This section records a search for the biaxial strain in the (0001) plane at which the in-plane stress of Ga2GeBi2Te7 (P3m1) equals 0.499 GPa to within 0.100 GPa. All runs used r2SCAN+rVV10 in VASP. My runs can be set up at -1.5, -0.75, +0.75 and +1.5 % and nowhere else.

I started at -0.75 %, which gives -0.562 GPa. The current value is too low. From physics, more stretching needs more tensile stress. The next setting is therefore +1.5 %, and there the value is 1.050 GPa. Drawing a straight line through the last two points puts the target at about +0.73 %. At +0.75 %, the closest available setting, the result is 0.544 GPa. I accepted this value, since it lies within the tolerance, and made no further runs.